## SiC (P6_3mc): finding the shear strain ε_xz for a given shortest interatomic distance

The shortest interatomic distance of SiC (P6_3mc) is to be brought to 1.871 Å, within 0.001 Å, by choosing the shear strain ε_xz. Each run is an LDA calculation in the unnamed code. We may carry out runs at 0, +0.4, +0.8, +1.2 and +2 % and at no intermediate or additional settings.

Starting at +1.2 %, the calculation gives 1.865 Å. Since the result falls short of the target and one run gives no direction, we next try +0.8 % and obtain 1.867 Å. A straight line through the last two runs reaches the target at about 0.00 %. The nearest available setting is 0 %, which gives 1.871 Å. That is close enough to the target, so we stop here.